Target for YN (rock salt): a volume per atom of 13.920 Å³, within 0.010 Å³. I change the strain along [001] under uniaxial stress and calculate each setting with LDA in ABINIT 10.8.3. I can only run the calculations at -1, 0, +1 and +2 %.

Run 1 at +2 %: 14.176 Å³. So far the result is too high. I know that stretching a crystal usually gives it more volume, so the next setting to try was 0 %. It gave 14.000 Å³. A straight line through the last two runs reaches the target at about -0.9 %. The nearest setting available is -1 %, which gives 13.913 Å³. Good enough: the result is within tolerance, and I made three runs in total.

Below is each run I described above, listed in the order of running.

```
strain (%)  volume per atom (Å³)
2                         14.176
0                         14.000
-1                        13.913
```